At which pressure does the band gap of HfS2 (CdI2 type) reach 1.39 eV, within 0.04 eV? GAM calculations in VASP 6.6.1 are used to find out. Before these calculations, the structures were relaxed with HSE06+D3. No settings other than 0, 2, 4 and 8 GPa can be run.

At 8 GPa, the first calculation yields 0.60 eV. At the end of the range, the first run fell short of the target. That leaves the settings on one side only. With 2 GPa, the result is 1.11 eV. A straight line through the last two results puts the target near −1.3 GPa. We run the nearest available setting, 0 GPa, and get 1.38 eV. That matches the target of 1.39 eV within the tolerance, and the search stops here.